For InSe (single layer), we want the biaxial strain in its plane at which its film height equals 3.31 Å within 0.01 Å. Runs with LDA in VASP settle this. Calculations were possible only at 0, +1, +2 and +3 %.

At 0 %, the first calculation gives 3.35 Å.

Our first run used the outermost setting there is, and the value it gave is too high. That leaves just one side to explore, so we move on to +1 %, which yields 3.31 Å.

With this result inside the tolerance, we can stop the search.